I ran PBE in VASP to find the strain along [100] under uniaxial stress at which MgGeO3 (C2/m) reaches an effective hole mass of 3.07 mₑ. The tolerance was 0.01 mₑ. I can only run it at -0.75, 0, +0.75 and +1.5 %.

The first run, at -0.75 %, gives 2.95 mₑ. Since the first run already used a setting at the end of the range, there was nowhere to go but back. Its value had been too low. I moved to 0 %. That run gives 3.02 mₑ. Drawing a straight line through the last two points puts the target near +0.54 %. The nearest setting I can use is +0.75 %. It gives 3.07 mₑ. This is close enough to 3.07 mₑ. The search ends after three runs.

I have put every run in the table below, in order.

```
strain (%),hole mass (mₑ)
-0.75,2.95
0,3.02
0.75,3.07
```